Among 15 crystals of space group Fm-3m that contain ruthenium, the one with a density of 12.1 g/cm³, within 0.2 g/cm³, is sought. The density is calculated for one candidate at a time with PBEsol in GPAW 26.7.0. The table below summarizes the mean atomic mass of each candidate, which does not need to be calculated.

<table>
<tr><th>candidate</th><th>mean atomic mass (u)</th></tr>
<tr><td>Ba2TaRuO6</td><td>65.3</td></tr>
<tr><td>Ba2ZrRuO6</td><td>56.3</td></tr>
<tr><td>Cs2RuCl6</td><td>64.4</td></tr>
<tr><td>Co6NiRuSi16</td><td>40.1</td></tr>
<tr><td>HfRuSn2O6</td><td>61.3</td></tr>
<tr><td>SrCaRu2O6</td><td>42.6</td></tr>
<tr><td>AlRu3</td><td>82.5</td></tr>
<tr><td>BaSrRu2O6</td><td>52.3</td></tr>
<tr><td>ZrRuPb2O6</td><td>70.3</td></tr>
<tr><td>Ba2LuRuO6</td><td>64.7</td></tr>
<tr><td>HfRuPb2O6</td><td>79.0</td></tr>
<tr><td>Sr2RuBiO6</td><td>58.1</td></tr>
<tr><td>GaRu3</td><td>93.2</td></tr>
<tr><td>Ru3Si</td><td>82.8</td></tr>
<tr><td>FeRu7</td><td>95.4</td></tr>
</table>

The choice of the next candidate was guided by earlier results for crystals of space group Fm-3m that contain ruthenium, according to which the density mostly rises with the mean atomic mass. Starting with Sr2RuBiO6, a value of 6.7 g/cm³ is obtained. Since the value is too low, the search moves to a higher mean atomic mass. For FeRu7, with 95.4 u, 12.1 g/cm³ is obtained. This crystal is thus the one sought, and no further candidates were calculated. In total, two runs were made.